The biaxial strain in the (100) plane at which BaSn2PbO6 (Pmm2) attains a given band gap

To determine the biaxial strain in the (100) plane at which BaSn2PbO6 (Pmm2) attains a band gap of 0.674 eV, within 0.020 eV, a series of PBE calculations was carried out in GPAW. Calculations are available only at -1, 0, +1 and +2 %, so the search is confined to these settings.

The search begins at +1 %, where the value is 0.525 eV. This is too low, and a single run does not show in which direction to move, so a second calculation is made at -1 %. It gives 0.799 eV. From the last two runs, a linear estimate puts the target at roughly -0.1 %. The closest setting that can be used is 0 %, where the value is 0.660 eV. That result falls within the tolerance, which brought the search to an end.

In the table below, the runs described above appear in the sequence in which they were performed.

| strain (%) | band gap (eV) |
|---|---|
| 1 | 0.525 |
| -1 | 0.799 |
| 0 | 0.660 |